**Finding the pressure that gives ZnCo3NiCu3 (P-6m2) a target lattice parameter a**

We ask at which pressure the lattice parameter a of ZnCo3NiCu3 (P-6m2) reaches 4.9589 Å, within 0.0030 Å, and answer with PBEsol calculations in GPAW. Runs are available at 0, 2, 4, 6 and 8 GPa and at no other setting.

Our first run uses 0 GPa and returns 4.9740 Å. With the value too high, the study turns to the side that the physics favours, because pressure usually shortens the lattice parameters. It runs 2 GPa and obtains 4.9579 Å. That meets the target of 4.9589 Å within the tolerance, and the search stops after two runs. From an interpolation between the runs, we estimate that 1.88 GPa gives exactly 4.9589 Å.